The question is which strain along [0001] under uniaxial stress gives ZnSiO3 (R32) a band gap of 3.315 eV, within 0.005 eV. Runs at several settings with PBE in GPAW answer it. Before these calculations, all structures were relaxed with PBEsol. For reference, the available settings are -3, -2, -1 and 0 %, and no others.

Starting at 0 %, the calculation gives 3.276 eV. Since the first run already used the outermost setting and fell short, only one side of the range is left to try. With -2 %, the value comes out at 3.350 eV.

A straight line through the last two runs reaches the target at about -1.1 %. The nearest available setting is -1 %, which gives 3.318 eV. That is close enough to the target of 3.315 eV, and the search stops here.